### Finding the pressure that gives TiAg (P4/nmm) a chosen density

Here we search for the pressure that gives TiAg (P4/nmm) a density of 8.141 g/cm³, to within 0.020 g/cm³. The calculations are done with PBEsol, using VASP. It helps to know from the start that runs are possible only at 0, 1.5, 3 and 6 GPa and at no setting in between.

We begin at 0 GPa. This first run gives 7.800 g/cm³. At this point the result is too low. Here a basic fact helps us: pressure raises the density. Following it, we choose 1.5 GPa for the next run and obtain 7.893 g/cm³. The last two runs define a straight line, and that line reaches the target near 5.5 GPa. The closest setting on offer is 6 GPa. It gives 8.155 g/cm³. Because this is within the tolerance, the search is finished after three runs.